At what biaxial strain in the (11-20) plane does the maximum zone-centre phonon frequency without LO shift of SiGe5 (P3m1) reach 386.89 cm⁻¹, within 0.80 cm⁻¹? We answer this with PBEsol calculations in GPAW 26.7.0. Calculations can only be run at the following settings: 0, +0.75, +1.5 and +2.25 %.

We started at +2.25 %, which gives 375.56 cm⁻¹. Starting from an extreme setting gave a value below the target. That leaves only the settings on one side, and +1.5 % comes next, at 379.74 cm⁻¹.

From the last two runs, a linear estimate gives roughly +0.22 %. The run at 0 %, the closest available, yields 392.22 cm⁻¹. Drawing a straight line through the last two results suggests about +0.64 %. The nearest setting we can use is +0.75 %, giving 386.49 cm⁻¹. That is within the tolerance of the target, so the search stops here.